The question is at which pressure the volume per atom of MgAgAuSn (F-43m) reaches 18.63 Å³, within 0.04 Å³. I answered it with r2SCAN calculations in VASP. We can run the calculations at 0, 1.5, 3 and 4.5 GPa and at no other setting.

At 4.5 GPa, the first calculation gives 18.35 Å³.

So far the value is too low. The next setting follows from the fact that pressure lowers the volume per atom, which points to 3 GPa. Its result is 18.62 Å³. That result is within the tolerance of the target, which ends the search.